## Finding the biaxial strain in the (001) plane at which Ta2VSi6 (C222) reaches a target in-plane stress

This search varies the biaxial strain in the (001) plane for Ta2VSi6 (C222) until its in-plane stress comes within 0.800 GPa of 7.849 GPa. Each run uses SevenNet-l3i5 in SevenNet. Runs are possible only at -3, -1.5, +1.5 and +3 %.

The first run, at -1.5 %, gives -4.086 GPa.

With the value too low, the search turns to +1.5 %, because more stretching needs more tensile stress. The run gives 3.807 GPa.

By a straight line through the two latest runs, the target falls at about +3.0 %. The closest setting, +3 %, yields 7.290 GPa.

That is within the tolerance. The search ends after three runs.